At which biaxial strain in the (001) plane does the density of AlInAsP (Pmm2) reach 4.38 g/cm³, within 0.01 g/cm³? We answer this with calculations using PBEsol in VASP. One practical point before we go on: calculations can be done only at -3, -2, -1 and 0 %.

Our first run is at 0 %. It gives 4.28 g/cm³.

Our result is too low, so we need to move the setting. We know that stretching a crystal usually lowers its density. That points us to -2 %, which gives 4.36 g/cm³.

The value moved towards the target but did not reach it, so we continue to -3 % and get 4.41 g/cm³.

No setting hits the target of 4.38 g/cm³. It falls between the results for -3 % and -2 %, which sit next to each other, yet both miss by more than the tolerance. The nearest result comes from -2 %: 4.36 g/cm³. Drawing a straight line between the two gives an estimate of about -2.4 %.